Goal: find the strain along [100] under uniaxial stress at which the density of states near the Fermi level of HfNb3O8 (Pmmm) reaches 0.394 states/eV per atom, within 0.005 states/eV per atom. Calculated with r2SCAN in VASP. Settings are limited to -2, -1, 0, +1 and +2 %. Other values cannot be run.

First calculation at 0 % gives 0.421 states/eV per atom. Value too high so far. Direction unknown, so tried +1 %. Got 0.449 states/eV per atom.

By a straight line through the last two points, the target lies at about -1.0 %. The run at -1 %, the closest setting available, gives 0.397 states/eV per atom. This is within the tolerance of the target. The search ends.